For AlAg2BS4 (I-4), the share of Ag replaced by Na is varied until the band gap is within 0.040 eV of 1.996 eV. All runs use PBEsol in VASP. Runs exist for 0, 25, 50, 75 and 100 % only. Other settings are not covered.

The first run, at 75 %, gives 2.464 eV. Since the result exceeds the target and one run cannot show the trend, 50 % is tried next. Result: 2.249 eV. A straight line through the last two runs reaches the target at about 21 %. The nearest available setting is 25 %, which gives 2.118 eV. A linear estimate based on the last two runs gives 2 %. The closest available setting is 0 %. It yields 2.024 eV. The result matches 1.996 eV within the tolerance. The search ends after four runs.